At which biaxial strain in the (001) plane does the volume per atom of ZrMo2 (cubic Laves) come to 18.627 Å³? The answer is found by calculations with PET-OMat-S in UPET 0.3.1. A deviation of up to 0.020 Å³ is accepted. Only the settings -0.8, 0, +0.8 and +1.6 % are available for runs.

The first run is at 0 %. It gives 18.387 Å³. The current value is too low. It is known that stretching a crystal usually gives it more volume. The search therefore moves to +0.8 %, which gives 18.507 Å³.

The linear estimate through the two latest points is +1.60 %. Rounded to an available setting, this is +1.6 %. The calculation there gives 18.622 Å³. This meets the tolerance. The workflow ends the search.